Calculations with PBEsol in GPAW are used to find out at which biaxial strain in the (0001) plane the density of states near the Fermi level of MoP (WC type) equals 0.380 states/eV per atom, within 0.005 states/eV per atom. Only the following settings are available for runs: -2.4, -1.2, 0, +1.2 and +2.4 %.

The first run, at -2.4 %, gives 0.353 states/eV per atom.
An initial calculation at the limit of the range gave a value below the target. Only settings in one direction are therefore left, and 0 % follows with 0.391 states/eV per atom.
From a straight line through the last two points we estimate -0.7 %. The closest setting available is -1.2 %, giving 0.368 states/eV per atom.
No setting meets the target of 0.380 states/eV per atom. Its value lies between the results for the neighbouring settings -1.2 % and 0 %, but both miss the tolerance. The nearer one is 0 %, which gives 0.391 states/eV per atom. Interpolating linearly between them, the target would be reached at about -0.6 %.